Mean nearest-neighbour distance of SnS2 (Fd-3m) as a function of share of S replaced by Se

Calculations with r2SCAN in the unnamed code were used to find the share of S replaced by Se that brings the mean nearest-neighbour distance of SnS2 (Fd-3m) to 2.574 Å within 0.007 Å. The computed settings are restricted to 0, 25, 62.5, 87.5 and 100 %.

At 100 %, the first calculation yields 2.721 Å. A value that is too high at the very end of the range leaves only the settings on one side to be tried, and the search accordingly moved to 62.5 %, where the result was 2.642 Å. A straight line through the last two runs reaches the target at about 30 %. The nearest available setting is 25 %, which gives 2.604 Å. The last step went in the right direction but not far enough, so the next run was made further on, at 0 %. It gives 2.578 Å. 0 % yields 2.578 Å and thus satisfies the target of 2.574 Å. The search comprised four runs.